At which share of Ga replaced by In does GaAlN2 (P3m1) have a lattice parameter a of 3.2117 Å, to within 0.0100 Å? We address this with LDA calculations in CP2K. The set of possible settings was limited to 0, 33.3, 66.7 and 100 %.

The first run, at 0 %, gives 3.1226 Å. Since the first setting lies at one end of the range, a result that is too low leaves only one side open. The search moves to 33.3 %. This run gives 3.1793 Å. The last two runs suggest, on a straight line, a setting of about 52 %. The closest available choice is 66.7 %, which gives 3.2344 Å. Neither 33.3 % nor 66.7 % gives a result within the tolerance. Their results lie on opposite sides of the target of 3.2117 Å. The closest value is 3.2344 Å, from 66.7 %. Linear interpolation between them gives approximately 53 %.